# Screening crystals with the zinc-blende structure by Young's modulus

The target is a Young's modulus of 206.57 GPa, within 6.00 GPa, among 8 crystals with the zinc-blende structure. Each candidate's Young's modulus is calculated in turn with revPBE in SIESTA.

For each candidate, the volume per atom is known from previous calculations:

```
candidate  volume per atom (Å³)
ZnO                       12.54
GaAs                      24.95
TiN                       12.34
InAs                      30.82
TaC                       14.22
SiC                       10.70
ZnSe                      24.99
SiGe                      22.86
```

Earlier results for crystals with the zinc-blende structure show that those with a larger volume per atom mostly have a lower Young's modulus. I used this to choose the candidates. I started with InAs. Its Young's modulus comes out as 62.76 GPa. That is too low, so the next candidate has a smaller volume per atom: SiGe, at 22.86 Å³. It gives 138.07 GPa. The last two results give a linear estimate of about 15.62 Å³ for the volume per atom. Among the remaining candidates, TaC is nearest at 14.22 Å³. It gives 210.80 GPa. So this crystal is the one that was wanted, and no further candidates need to be checked.